Tuning the minimum optical phonon frequency of Se (P3_221) through the shear strain between [1-100] and [0001]

For Se (P3_221), we look for the shear strain between [1-100] and [0001] that brings the minimum optical phonon frequency to 124.71 cm⁻¹, allowing a tolerance of 0.90 cm⁻¹. Each run is an LDA calculation in VASP. Calculations can be run only at the settings 0, +2.25, +4.5 and +6.75 %.

We begin at +6.75 %, which gives 122.93 cm⁻¹. Since the first run sat at an extreme setting and gave too low a value, only one direction is left to search. The next run used +2.25 %. It gave 132.05 cm⁻¹.

The runs at +2.25 % and +6.75 % lie on either side of the target, so we try +4.5 % in between and obtain 127.61 cm⁻¹. Since the neighbouring settings +4.5 % and +6.75 % give results on either side of the target of 124.71 cm⁻¹, and both fall outside the tolerance, the search cannot succeed with the settings available. The nearer result belongs to +6.75 %, at 122.93 cm⁻¹. Linear interpolation between the two suggests a setting of about +5.9 %.